Finding a chosen density of states near the Fermi level among crystals of the CsCl type that contain indium

Which of 10 crystals of the CsCl type that contain indium has a density of states near the Fermi level of 0.487 states/eV per atom, within 0.008 states/eV per atom? The density of states near the Fermi level is calculated for one candidate at a time. The calculations use PBEsol in GPAW 26.7.0. The volume per atom of every candidate is known from earlier calculations. Here they are.

```
candidate	volume per atom (Å³)
InCu	16.74
YIn	25.30
BaIn	36.55
AlIn	21.33
InSb	25.73
InPb	27.69
InAu	20.00
InAg	19.90
InSn	25.91
InPd	17.08
```

The choice is guided by earlier results. In crystals of the CsCl type that contain indium, the volume per atom and the density of states near the Fermi level mostly rise together. A larger volume per atom points to a higher density of states near the Fermi level. First comes InAu. Its result is 0.447 states/eV per atom. The value is too low. The next crystal, AlIn, has a larger volume per atom: 21.33 Å³. It gives 0.452 states/eV per atom. The result is below the target. A crystal with a larger volume per atom is needed. InSb has a volume per atom of 25.73 Å³, and it gives 0.579 states/eV per atom. The result is above the target. A crystal with a smaller volume per atom is needed. YIn has a volume per atom of 25.30 Å³, and it gives 0.491 states/eV per atom. That is close enough to 0.487 states/eV per atom. So this crystal is the answer. It took four runs.